### Target minimum direct gap among crystals that contain indium

Among 15 crystals that contain indium, we search for one with a minimum direct gap of 2.311 eV, within 0.200 eV. Candidates are calculated one at a time with r2SCAN in GPAW. The volume per atom of each candidate is known from earlier calculations:

```
candidate    structure  volume per atom (Å³)
InBN2            P-4m2                  10.0
Al2InAs2P         Imm2                  23.8
BaIn2P2       P6_3/mmc                  28.1
AlGaInP3          P3m1                  22.2
AlIn3N4             Pc                  14.1
Ga2In2SbP3        Cmm2                  25.0
Ga3InAs4          Amm2                  24.2
K3InF6           Fm-3m                  18.5
Ba2TaInO6        Fm-3m                  14.4
Ga2InAs3        Cmc2_1                  24.6
In5As4P           Imm2                  27.8
InF3             Fm-3m                   9.7
InAgTeS     I2_12_12_1                  28.9
Ga5InN6           P3m1                  12.3
Ga3InAs4         P-43m                  24.2
```

For crystals that contain indium, earlier results show that a larger volume per atom mostly goes with a smaller minimum direct gap, and the choice of candidates follows this.

1. The search begins with InBN2, at 1.137 eV.
2. The value is below the target. A candidate with a smaller volume per atom, InF3 at 9.7 Å³, gives 2.325 eV.

With the target of 2.311 eV met within tolerance, this crystal ends the search. In total, two runs were made.